This page records a search for the biaxial strain in the (001) plane that gives V3MoSe8 (C2/m) a volume per atom of 19.23 Å³, within 0.03 Å³. All runs were made with PET-OMat-S in UPET 0.3.1. Runs can be performed at the following settings only: -2.4, -1.6, -0.8 and 0 %.

A starting run at -1.6 % yields 19.00 Å³. Because stretching a crystal usually gives it more volume, a value that is too low indicates on which side the next setting should lie. The setting 0 % was taken and yielded 19.44 Å³. The linear estimate from the last two runs is about -0.76 %. At -0.8 %, the closest setting available, 19.21 Å³ is obtained. With this, the target of 19.23 Å³ is met within the tolerance, and the search is ended.